The aim is to find, among 12 films that contain zinc, one with an ionisation energy of 4.821 eV (tolerance 0.100 eV). Candidates are calculated one by one using PBE in SIESTA 5.4.2. Before these calculations, all geometries had been optimised using PBEsol. Values of band gap from earlier calculations are listed for every candidate below.

```
candidate          crystal structure    film  band gap (eV)
Zn3Hg2SeS4(11-20)                R3m   4.0 Å           2.50
Zn3CdHgS5(11-20)                 R3m   3.9 Å           2.71
ZnPtAs2(11-20)                   R3m   4.0 Å           0.40
ZnBe3O4(110)                    Amm2   6.4 Å           2.73
ZnGeN2(100)                   Pna2_1   5.4 Å           1.73
ZnSnO3(001)                     C2/m   7.5 Å           1.83
Zn4CdSe5(100)                  I-4m2   8.1 Å           1.96
ScZnAlO4(11-20)                  R3m   6.4 Å           3.30
MgZnHF3(110)                    Cmcm  13.5 Å           5.49
Mg3ZnO4(110)                  P4/mmm   6.3 Å           2.62
Zn2CdHgS4(010)                    Cm   7.9 Å           2.13
Mg2Zn2CdS5(11-20)                R3m   3.9 Å           2.82
```

Earlier results for films that contain zinc show that those with a larger band gap mostly have a higher ionisation energy, and this guided the choice of candidates. A first calculation for MgZnHF3(110) returns 7.696 eV. Too high. Moving to a smaller band gap, the search takes ZnGeN2(100), at 1.73 eV, which returns 5.456 eV. Taking the last two results as points on a straight line places the target at a band gap near 0.66 eV. With 0.40 eV, ZnPtAs2(11-20) is the nearest remaining candidate. It gives 4.883 eV. As this is close enough to the target of 4.821 eV, no further crystals were examined.